### The volume per atom of crystals of 5 elements: a search for a given value

The question was which of 13 crystals of 5 elements had a volume per atom of 11.3 Å³, within 1.0 Å³. The volume per atom was calculated for one candidate at a time with PBE in VASP. The following table lists the known mean atomic mass of each candidate.

| candidate | mean atomic mass (u) |
|---|---|
| KMgNbWO6 (F-43m) | 43.6 |
| Sc2Al2GaInN6 (Amm2) | 34.4 |
| HfZnCdGeO6 (R3) | 52.5 |
| KSrSnBiO6 (F-43m) | 55.0 |
| Cs2AgAuI3Cl3 (Fmm2) | 105.8 |
| BaSrMgTeO6 (F-43m) | 47.3 |
| ZnCdHg2SeS3 (Pmm2) | 94.3 |
| ScAl3Ga2B2N8 (Cm) | 24.9 |
| Be2TlBO3F2 (R32) | 35.5 |
| Al8CoCuPtRh (Cmmm) | 53.0 |
| Cs3Rb2KBr3Cl3 (Cmm2) | 79.6 |
| Ba2Ti2Co2As4O (I4/mmm) | 73.1 |
| Al3Ga3Sb3As2P (P31c) | 69.7 |

For crystals of 5 elements, a higher mean atomic mass had mostly coincided with a larger volume per atom in earlier results, so candidates were selected with this in mind.

1. The first candidate was Al3Ga3Sb3As2P, whose volume per atom came out as 26.1 Å³.
2. As the result lay above the target, Sc2Al2GaInN6 was taken next for its lower mean atomic mass of 34.4 u, and it gave 10.6 Å³.

This crystal met the target within the tolerance, which concluded the search after two runs.